**Biaxial strain in the (001) plane needed for a target volume per atom of NiCu7 (Fm-3m)**

The question is at which biaxial strain in the (001) plane the volume per atom of NiCu7 (Fm-3m) comes to 11.69 Å³, within 0.01 Å³. The runs use PET-OMat-S in UPET 0.3.1. Runs are possible only at -1, 0, +1 and +2 %.

The first run, at 0 %, gives 11.62 Å³. The value is too low. We know that stretching a crystal usually gives it more volume. So we move to +2 %. The result is 11.74 Å³. The last two runs define a straight line. It meets the target near +1.2 %. The closest setting is +1 %, which gives 11.69 Å³. This is close enough. The search stops.